The task: among 14 crystals of space group I-4m2, find one with a longitudinal speed of sound of 7.03 km/s, within 0.20 km/s. Each candidate is calculated in turn with r2SCAN in the unnamed code. The mean atomic mass of each candidate is already known:

| candidate | mean atomic mass (u) |
|---|---|
| ZnCd2Se2S | 80.0 |
| HfTaNb2C4 | 74.2 |
| LiIn2BiSe2 | 100.6 |
| ZrHfTi2N4 | 52.7 |
| SrTaNiAs2 | 95.4 |
| Ta2Mo2CN | 96.6 |
| TiSnO4 | 38.4 |
| ZrHfO4 | 55.6 |
| AlCuPt2 | 120.2 |
| Mg2Cd3Se5 | 78.1 |
| Cd5Se2S3 | 81.6 |
| In3AsP2 | 80.2 |
| MgHg4S5 | 98.7 |
| CaCoNiSn2 | 79.0 |

We can use a trend here. Earlier results for crystals of space group I-4m2 show that the longitudinal speed of sound is mostly lower where the mean atomic mass is higher. This points to the next candidate.

We start with ZnCd2Se2S. The result is 4.04 km/s. Below target, so the search turns to a lower mean atomic mass. TiSnO4 has 38.4 u and gives 7.10 km/s. This is within the tolerance. It is the crystal we were looking for.